Selecting from films with (010) faces by ionisation energy

Among 9 films with (010) faces, a crystal with an ionisation energy of 4.49 eV, within 0.08 eV, was sought. Candidates were calculated one after another with PBEsol in SIESTA 5.4.2. Before the search, the mean nearest-neighbour distance of every candidate was available from earlier work, and these values were tabulated as follows.

```
candidate     crystal structure                     film  mean nearest-neighbour distance (Å)
ZrO2(010)                  Pnma                    8.0 Å                                1.960
InI(010)                      –  12 Å, In at the surface                                3.228
Bi2O3(010)               P2_1/c                    8.1 Å                                2.167
MgZn3O4(010)               Amm2                    7.8 Å                                1.904
Zn2NCl(010)              Pna2_1                    3.6 Å                                1.948
KInI2(010)                    –   12 Å, K at the surface                                3.336
NaInI2(010)                   –  12 Å, Na at the surface                                3.176
AgAuSe2(010)                  –   8 Å, Ag at the surface                                2.534
TaSeN(010)               P2_1/c                    8.6 Å                                2.177
```

In selecting candidates, I relied on the trend found earlier for films with (010) faces: those with a larger mean nearest-neighbour distance mostly showed a lower ionisation energy.

The search began with NaInI2(010), which gave 3.96 eV.

As the result lay below the target, AgAuSe2(010) was taken next for its smaller mean nearest-neighbour distance of 2.534 Å, and it gave 4.45 eV.

The search therefore ended with this crystal, which came within the tolerance of the target.